For Al3In3Sb4P2 (P3m1), the aim was to find the pressure at which the band gap reaches 0.299 eV, to within 0.008 eV. The calculations were made with HSE06 in VASP. For the structures themselves, I relied on an earlier relaxation with r2SCAN. Runs are possible only at the following settings: 0, 0.5, 1 and 2 GPa.

The starting point was 0 GPa, where the result was 0.279 eV. 1 GPa was tried next, because the first run, made at the end of the range of settings, gave a value that was too low and left candidates on one side only. It gave 0.358 eV. The target therefore lies between the results at 0 GPa and 1 GPa, so the next run was at 0.5 GPa, between the two. It gave 0.321 eV. The target of 0.299 eV falls between the results for the neighbouring settings 0 GPa and 0.5 GPa. Since neither result is within the tolerance, no setting qualifies. The best available is 0 GPa, with 0.279 eV, and a linear estimate between the two results gives about 0.24 GPa.